This memo records a search for the biaxial strain in the (110) plane at which K2HF (P4/mmm) has a volume per atom of 20.2 Å³, within 0.1 Å³, using PBEsol in VASP. Runs are available only at the following settings: 0, +1, +2 and +3 %.

At 0 %, the first result is 19.9 Å³.

Stretching a crystal usually gives it more volume. With the value too low, this points to +1 % as the next setting. Result: 20.2 Å³. The result meets the target of 20.2 Å³ within tolerance. The search ends after two runs.